Selecting one of the films with (001) faces by its ionisation energy

The aim is to find, among 9 films with (001) faces, one whose ionisation energy is 4.2 eV within 0.1 eV. Candidates are done one at a time, with PBEsol in CP2K 2026.2. Earlier calculations give the band gap for each candidate. They are listed below.

```
candidate       crystal structure                     film  band gap (eV)
NaF(001)                rock salt                    7.0 Å            5.7
Ca3In2As4(001)               Pnnm                    8.7 Å            0.4
HfTiO4(001)                  P2/c                   10.1 Å            2.2
Ge(001)                   diamond          4.3 Å, H-capped            2.0
LaBiO4(001)                     –   10 Å, O at the surface            0.5
SnPbF4(001)                     –   8 Å, Sn at the surface            3.8
PbTe(001)               rock salt                   13.1 Å            0.9
SrS(001)                        –  15 Å, Sr at the surface            2.3
TaCuS3(001)                  Pnma                    5.8 Å            0.3
```

Among films with (001) faces, those with a larger band gap mostly have a higher ionisation energy. Earlier results show this. The search uses it.

First comes Ca3In2As4(001), with an ionisation energy of 4.0 eV.

This is below the target. A candidate with a larger band gap is needed, and PbTe(001) (0.9 eV) is chosen. It gives 4.3 eV.

This crystal is the one sought. No further candidates need checking.